My question here is simple: what biaxial strain in the (001) plane brings the density of AlInSbAs (Pmm2) to 4.659 g/cm³, give or take 0.008 g/cm³? To find out, I ran PBE calculations in GPAW 26.7.0. Only the following settings could be computed: -1.2, 0, +1.2 and +2.4 %.

I started at 0 % and got 4.768 g/cm³.

So far the value was too high. It is well established that stretching a crystal usually lowers its density, so the next setting to try was +2.4 %, and it gave 4.662 g/cm³. Since this is within the tolerance, there was no need for another run.